Calculations with PBE+D3 in GPAW, one candidate at a time, are used to find which of 8 crystals that contain tin has a band gap of 1.186 eV, within 0.050 eV. The table below lists the mean nearest-neighbour distance for each candidate, taken from earlier calculations.

| candidate | structure | mean nearest-neighbour distance (Å) |
|---|---|---|
| SnC | NiAs type | 2.4149 |
| AuSn | R-3m | 2.8484 |
| BaSn | Cmcm | 3.3065 |
| SnS2 | I-42d | 2.4238 |
| SnSeS | P2/m | 2.6423 |
| AuSn2 | fluorite | 2.9080 |
| SnSe2 | CdI2 type | 2.7350 |
| SnC | P3m1 | 2.1871 |

Since earlier results for crystals that contain tin show the band gap mostly falling as the mean nearest-neighbour distance rises, we choose candidates with this in mind.

We start with SnS2 (I-42d). The calculation gives 1.693 eV. The result is above the target. The next candidate should have a larger mean nearest-neighbour distance, so we take SnSe2 (2.7350 Å) and obtain 0.534 eV. From a straight line through the last two results we estimate a mean nearest-neighbour distance of 2.5599 Å. The nearest candidate left is SnSeS, with 2.6423 Å, giving 0.760 eV. After three runs, the search ends without finding the crystal. The rule we followed and the values already computed point to a mean nearest-neighbour distance somewhere between 2.4238 Å and 2.6423 Å. None of the remaining candidates lies in that window. Of all the results, that of SnSeS came closest, at 0.760 eV.